Target: a mean nearest-neighbour distance of 1.440 Å, within 0.001 Å, for ZnCO3 (R-3c). Setting varied: pressure. Method: PBEsol in VASP 6.6.1. No setting other than 0, 2.5, 5 and 10 GPa can be run.

Run one, at 0 GPa: 1.456 Å. The current value is too high, and pressure usually brings the atoms closer together. This points to 5 GPa as the next setting. It gives 1.447 Å.

A straight line through the last two runs reaches the target at about 8.9 GPa. The nearest available setting, 10 GPa, gives 1.440 Å. That result meets the target of 1.440 Å within the tolerance. The search stops after three runs.

The complete list of runs, in the sequence they were carried out, is given here.

```json
[
  {"pressure (GPa)": 0, "mean nearest-neighbour distance (Å)": 1.456},
  {"pressure (GPa)": 5, "mean nearest-neighbour distance (Å)": 1.447},
  {"pressure (GPa)": 10, "mean nearest-neighbour distance (Å)": 1.440}
]
```